Which strain along [001] under uniaxial stress gives PdIr2 (I4/mmm) a Fermi velocity of 4.09 ×10⁵ m/s, to within 0.02 ×10⁵ m/s? We find out by calculating with PBE in VASP. Here the calculations cover -4.5, -3, -1.5 and 0 % and no other settings.

We begin with -4.5 %, which gives 4.24 ×10⁵ m/s. Starting at an end of the range, we get a value that is too high. That leaves one direction to search in. -3 % comes next and gives 4.10 ×10⁵ m/s. That is within the tolerance, so we stop here after two runs.